**Finding the strain along [001] under uniaxial stress that gives AlIn5P6 (Cm) a target volume per atom**

Using PBEsol as run in VASP, calculations are performed for AlIn5P6 (Cm) at several values of the strain along [001] under uniaxial stress until its volume per atom lies within 0.020 Å³ of 24.366 Å³. Runs can be carried out only at -3, -2, -1 and 0 %, so the answer has to be found among these settings.

Starting at 0 %, the calculation returns 24.483 Å³.

Stretching a crystal usually gives it more volume, as is known from physics. With the current value too high, this fixes the side on which the next setting lies, and -1 % was therefore run. Its result was 24.374 Å³.

This result lies close enough to the target, so no further runs are needed.